Target lattice parameter c of Ni3Pt2 (C2/m) by varying the share of Ni replaced by Pd

At which share of Ni replaced by Pd does the lattice parameter c of Ni3Pt2 (C2/m) reach 6.07 Å, within 0.02 Å? Calculations with EAM in LAMMPS 22 Jul 2025 answer this. The calculations are limited to 0, 33.3, 66.7 and 100 %.

The first run, at 100 %, gives 6.16 Å. With the first run at an extreme setting and its value too high, the search can only continue to one side. 33.3 % gives 5.91 Å.

From a straight line through the last two runs, the estimate is 76 %. The run at 66.7 %, nearest to it, gives 6.06 Å. That is within tolerance, so no further run is needed. The search took three runs.